Finding a crystal with a wanted heat capacity at 300 K among crystals of space group Pm-3m

The question here is which of 8 crystals of space group Pm-3m has a heat capacity at 300 K of 21.72 J/(K·mol of atoms), within 0.20 J/(K·mol of atoms). We calculate the heat capacity at 300 K one candidate at a time, with PBEsol in VASP. For reference, the candidates and their volumes per atom from earlier calculations are:

| candidate | volume per atom (Å³) |
|---|---|
| HgPb3F8 | 16.26 |
| BaSr3O4 | 17.96 |
| CaPb3F8 | 16.09 |
| Ti3PbB | 15.94 |
| Hf3TiN4 | 10.91 |
| LuTi3N4 | 10.21 |
| LaPb3S4 | 25.79 |
| Ca3MgS4 | 21.31 |

Among crystals of space group Pm-3m, a larger volume per atom has mostly gone with a higher heat capacity at 300 K in earlier results, and the search uses this to choose candidates.

1. For Hf3TiN4, the first candidate, we get 19.87 J/(K·mol of atoms).
2. Since we fell short, the next choice is Ti3PbB, with a larger volume per atom of 15.94 Å³. Its result is 21.82 J/(K·mol of atoms).

The result lies within the tolerance, which makes this crystal the answer.